The aim was to find the thickness of a film with (10-10) faces that brings the band gap of CdTe (wurtzite) to 1.44 eV, within 0.04 eV. The calculations used LDA in PySCF 2.15.1. Before these calculations, the structures were relaxed with PBEsol, which is a different method. The calculations are limited to 4, 7.9, 11.9 and 15.9 Å.

The first run, at 11.9 Å, gave 1.25 eV. The result fell short of the target. A second run at 15.9 Å was needed to see which way to move, and it gave 1.11 eV. The last step went the wrong way, so the next run was at 7.9 Å, on the other side. It gave 1.45 eV. This lies within the tolerance of the target value. No further runs are needed.